Among 11 crystals of four elements, we looked for one with a mean nearest-neighbour distance of 2.5025 Å, within 0.0400 Å. The mean nearest-neighbour distance was calculated with PBEsol in GPAW 26.7.0, candidate by candidate.

For each candidate, the mean atomic mass was known in advance. The table gives it.

| candidate | mean atomic mass (u) |
|---|---|
| In2SiGeO7 (Cm) | 40.2 |
| Sc2Al3InN6 (P31m) | 30.8 |
| HgGeTeS (P4/mmm) | 108.2 |
| ZrVTeS7 (P1) | 49.4 |
| Rb2TaNbO6 (Pm) | 54.1 |
| KYHf2Te6 (Amm2) | 125.1 |
| VMnCS (P3m1) | 37.5 |
| Cu4TeSeS2 (P-6m2) | 65.6 |
| Ge4Te2SeS (Cm) | 82.1 |
| LaTaSi2O8 (I-4m2) | 42.0 |
| InAgAuSb (P3m1) | 135.4 |

The choice followed earlier results for crystals of four elements. In these, the mean nearest-neighbour distance was mostly larger where the mean atomic mass was higher. A first calculation on ZrVTeS7 gave a mean nearest-neighbour distance of 2.3013 Å. This was too low. We picked Cu4TeSeS2, with a higher mean atomic mass of 65.6 u. The result was 2.4914 Å. That was within the tolerance, so this crystal was the one sought. No more crystals were tried.